Runs with PBEsol in GPAW 26.7.0 are used to pin down the pressure at which the lattice parameter a of Li2Br3 (R-3c) equals 6.5301 Å, to within 0.0300 Å. Runs can only be done at 0, 2, 4, 6 and 8 GPa. Nothing in between is available.

At 0 GPa the calculation returns 6.8554 Å.
Current result too high. Physically, pressure usually shortens the lattice parameters. That points towards 4 GPa, which returns 6.5400 Å.
That is near enough to 6.5301 Å. Search finished after two runs.